The minimum direct gap is to be calculated with TPSS in VASP 6.6.1, one crystal at a time, until one of 11 crystals of three elements is found with a value of 0.36 eV, within 0.08 eV. Lattice and atomic positions were taken from an earlier relaxation carried out with r2SCAN+rVV10. The following table lists the candidates with their mean atomic mass, which is known beforehand.

```
candidate,structure,mean atomic mass (u)
Sn2SeS,Pmn2_1,87.11
B3PN2,R32,15.24
Mo4Te7Se,Cm,113.00
ScBN2,Pmm2,20.95
SiGe4C3,Pmm2,44.33
SnPbSe2,Amm2,120.96
Pb2SeS,P4/nmm,131.36
GeBi2Se4,R3m,115.21
SnPbTe2,Amm2,145.28
AlB2N3,Cmcm,15.10
GaBN2,Pmm2,27.14
```

For crystals of three elements, earlier results suggest that the mean atomic mass and the minimum direct gap mostly move in opposite directions. Candidates with a higher mean atomic mass are therefore expected to have a smaller minimum direct gap.

Starting with GaBN2, the calculated minimum direct gap is 2.30 eV.

Because the last result exceeds the target, Pb2SeS is taken next for its higher mean atomic mass of 131.36 u. Its result is 0.34 eV.

The deviation is within the tolerance. The crystal sought has therefore been found after two runs.